We are looking among 12 crystals of space group Pmm2 for one with a mean nearest-neighbour distance of 2.815 Å, give or take 0.030 Å. Candidates are calculated one by one with PBE in Quantum ESPRESSO. The table gives the mean atomic mass of each candidate, which is known in advance.

| candidate | mean atomic mass (u) |
|---|---|
| Ca2ScTaO6 | 40.21 |
| Hf2SN | 100.76 |
| InCuAgAu | 120.80 |
| NbAlPb2O6 | 63.03 |
| AuSn2AsO6 | 60.53 |
| AlGaIn2As4 | 78.25 |
| Cd4Hg4Te6SeS | 133.04 |
| MnCoCuPd | 70.96 |
| Cd2Hg2Te3Se | 135.97 |
| NiAg2PtMo4 | 106.66 |
| KScZr2O6 | 36.25 |
| Mg2ScTaO6 | 37.05 |

Earlier results for crystals of space group Pmm2 show that a higher mean atomic mass mostly goes with a larger mean nearest-neighbour distance. We use that to guide the choice.

First up is Ca2ScTaO6, with a mean nearest-neighbour distance of 2.027 Å. That is too low, so we move to a crystal with a higher mean atomic mass: InCuAgAu, at 120.80 u. It gives 2.825 Å. This is the crystal we were looking for, so the search stops after two runs.